# Which of the films that contain niobium has the required density of states near the Fermi level

Given 14 films that contain niobium, we look for one whose density of states near the Fermi level equals 0.947 states/eV per atom within 0.020 states/eV per atom, calculating candidates one by one with PBEsol in the unnamed plane-wave code.

Values of mean nearest-neighbour distance for the candidates, known from earlier calculations, are given in the table.

| candidate | crystal structure | film | mean nearest-neighbour distance (Å) |
|---|---|---|---|
| NbMoAs2(10-10) | P-3m1 | 5.8 Å | 2.56 |
| NbW2Mo3(100) | C2/m | 9.5 Å | 2.64 |
| NbS(11-20) | NiAs type | 9.8 Å | 2.44 |
| Zr3NbW2C6(11-20) | – | 9 Å, Nb at the surface | 2.15 |
| Ti2Nb2SO7(100) | – | 13 Å, S at the surface | 1.97 |
| Ta2Nb2C3(11-20) | R3m | 4.7 Å | 2.07 |
| Nb2Mo5B14(11-20) | – | 11 Å, Nb at the surface | 1.94 |
| TaNb3C4(11-20) | R-3m | 4.7 Å | 2.16 |
| TiNbAl2Ru4(10-10) | R-3m | 5.0 Å | 2.48 |
| Nb5CN4(110) | I4/m | 4.9 Å | 2.09 |
| TiNbC2(110) | P4/mmm | 8.8 Å | 2.12 |
| Nb2Al3Cu(10-10) | P6_3/mmc | 4.4 Å | 2.54 |
| Nb3Si3As2N(100) | – | 10 Å, N at the surface | 2.40 |
| Nb2AsP(010) | Imm2 | 11.9 Å | 2.51 |

Among films that contain niobium, a larger mean nearest-neighbour distance mostly goes with a higher density of states near the Fermi level, according to earlier results. The search uses this rule.

The first candidate is Ta2Nb2C3(11-20). Its density of states near the Fermi level comes out as 0.634 states/eV per atom.

The result is below target, so a larger mean nearest-neighbour distance is called for. NbS(11-20) has 2.44 Å and comes out at 0.752 states/eV per atom.

The result falls short of the target. We therefore choose NbMoAs2(10-10), whose mean nearest-neighbour distance is larger (2.56 Å), and obtain 0.947 states/eV per atom.

The condition is satisfied, and the search is complete after three runs.